At which pressure does the density of AlGa3O6 (Cm) come to 5.11 g/cm³, within 0.01 g/cm³? This question is addressed by PBE calculations performed with CP2K 2026.2. The settings considered here are limited to 0, 2, 4 and 8 GPa.

At 2 GPa, the first run returns 5.18 g/cm³.

The present value is too high. Because pressure raises the density, the appropriate next setting is 0 GPa, and this yields 5.11 g/cm³. As this matches 5.11 g/cm³ within the tolerance, the procedure is complete after two runs.